### Search among films with (010) faces for a set ionisation energy

Task: find which of 8 films with (010) faces has an ionisation energy of 5.7 eV, within 0.1 eV. The ionisation energy is calculated for one candidate at a time, with PBEsol in the unnamed plane-wave code.

From earlier calculations, the band gap of every candidate is known. It is listed below.

| candidate | crystal structure | film | band gap (eV) |
|---|---|---|---|
| CdPbAsP(010) | Cc | 12.9 Å | 0.234 |
| PbSO3(010) | P2_1/m | 5.3 Å | 3.257 |
| Na2HfZnO4(010) | C2/m | 7.8 Å | 1.624 |
| Sn2S3(010) | Pnma | 3.8 Å | 2.143 |
| KClO3(010) | P2_1/m | 8.4 Å | 5.037 |
| Na3Ag2Cl5(010) | Immm | 8.3 Å | 2.047 |
| Al2In2PN3(010) | Cm | 5.3 Å | 0.806 |
| AlGaAsP(010) | Cm | 5.9 Å | 0.286 |

The choice follows a trend seen in earlier results. For films with (010) faces, those with a larger band gap mostly have a higher ionisation energy.

We start with Sn2S3(010). Result: 5.9 eV. Too high. Next is a crystal with a smaller band gap: Na2HfZnO4(010), at 1.624 eV. It gives 4.1 eV. By a straight line through the last two results, the target lies near 2.085 eV in band gap. Na3Ag2Cl5(010) is closest at 2.047 eV. It gives 5.1 eV. The search ends here without a match. The expected band gap lies between 2.047 eV and 2.143 eV. This follows from the data collected and the rule used to pick candidates. The untried candidates all lie outside this range. Sn2S3(010) came closest, with 5.9 eV.